Among 8 crystals of space group I4/mmm that contain vanadium, a crystal with a mean nearest-neighbour distance of 2.7188 Å, within 0.0200 Å, is sought. Candidates are calculated one after the other with r2SCAN+SOC in the unnamed code. Each candidate is listed below with its mean atomic mass, which was known beforehand.

| candidate | mean atomic mass (u) |
|---|---|
| Ti3VC4 | 30.32 |
| Ta2V | 137.61 |
| VMo2 | 80.95 |
| VRh8 | 97.14 |
| VW2 | 139.54 |
| VGe2 | 65.40 |
| ZrV3N4 | 37.51 |
| Nb2V | 78.92 |

In choosing candidates, use is made of earlier results for crystals of space group I4/mmm that contain vanadium, in which a larger mean nearest-neighbour distance was mostly found where the mean atomic mass was higher.

A first calculation was made for Ti3VC4, giving 2.1294 Å. Since the result was too low, Ta2V was chosen next for its higher mean atomic mass of 137.61 u. A value of 2.7298 Å was obtained. Since this crystal meets the target, it is taken as the result of the search, which required two runs.